**Finding the thickness of a hydrogen-capped film with (10-10) faces that gives Si (P6_3/mmc) the wanted band gap**

Using PBE in Quantum ESPRESSO, we look for the thickness of a hydrogen-capped film with (10-10) faces at which the band gap of Si (P6_3/mmc) equals 0.84 eV to within 0.02 eV. Keep in mind that calculations are available only at 6.7, 10, 13.3 and 16.7 Å, so the answer has to be one of these settings.

We start at 16.7 Å and obtain 0.64 eV.

A value that is too low at an extreme setting leaves only one direction open. Accordingly, 10 Å was examined next, and it gave 0.83 eV.

That is within the tolerance, which ends the search after two runs.